Biaxial strain in the (0001) plane and the density of CdSnF6 (R-3)

Problem: determine the biaxial strain in the (0001) plane that gives CdSnF6 (R-3) a density of 4.05 g/cm³ ± 0.01 g/cm³. Method: PBE, as run in VASP 6.6.1. Runs can be carried out at 0, +1.5, +3 and +4.5 %, and at no other setting.

The search starts at 0 %. The result there is 4.30 g/cm³. The value so far is too high. Since stretching a crystal usually lowers its density, the next setting is +1.5 %, which gives 4.21 g/cm³. From a linear estimate based on the last two runs, the target should be reached at roughly +4.2 %. The nearest available setting is +4.5 %, so the next run is made there. It gives 4.05 g/cm³. This is within the tolerance, so the search ends.